Which pressure gives ZrSi2GeO8 (P3) a band gap of 4.35 eV, to within 0.03 eV? PBE runs in GPAW settle this. The accessible settings are limited to 0, 2, 4 and 8 GPa.

Starting at 0 GPa, the result is 4.30 eV. The value from the first run, taken at an end of the range, is too low. This leaves the settings on one side only, and 4 GPa comes next, giving 4.51 eV. The runs at 0 GPa and 4 GPa bracket the target. A run at 2 GPa, between them, gives 4.44 eV. Neither 0 GPa nor 2 GPa, which are neighbours, gives a result within the tolerance of the target, although 4.35 eV lies between their results. The best is 0 GPa at 4.30 eV. Interpolating linearly gives about 0.7 GPa for the target.